Target for ZrHfO4 (Cmmm): band gap of 3.48 eV, tolerance 0.01 eV. The setting varied is biaxial strain in the (001) plane. Calculations use PBE in CP2K. Only 0, +0.5, +1 and +1.5 % are open for calculation.

Run 1: 0 %, result 3.52 eV. Starting at an end of the range gave a value that was too high. That leaves settings on one side only. The next run uses +1 % and gives 3.44 eV. Straight-line estimate: +0.50 %. Next run at +0.5 %, the nearest available, returns 3.48 eV. This result is close enough to 3.48 eV, and the search ends.

Runs so far, in the order they were carried out:

```
strain (%)	band gap (eV)
0	3.52
1	3.44
0.5	3.48
```